## Finding a crystal with a chosen minimum direct gap among crystals of space group R3 that contain oxygen

Using GPAW with MS2, I determine which of 8 crystals of space group R3 that contain oxygen has a minimum direct gap of 1.6 eV, to within 0.1 eV, by calculating one candidate after another. I took the crystal structures from a previous relaxation with PBEsol.

Known beforehand is the mean atomic mass of each candidate, as listed here:

```
candidate,mean atomic mass (u)
Al3GaO6,24.7
LiTa2AgO6,57.3
Al3InO6,29.2
ScInO3,41.6
Sc2AlGaO6,28.3
LuAlGa2O6,43.7
LuAl3O6,35.2
GaIn3O6,51.0
```

In earlier results for crystals of space group R3 that contain oxygen, the ones with a higher mean atomic mass have mostly shown a smaller minimum direct gap. This guides which candidate I try next.

The first candidate is Al3GaO6, which gives 5.3 eV.

With the result above the target, I go to a higher mean atomic mass and calculate GaIn3O6 (51.0 u). It gives 1.7 eV.

That matches the target of 1.6 eV within the tolerance, and I stop after two runs.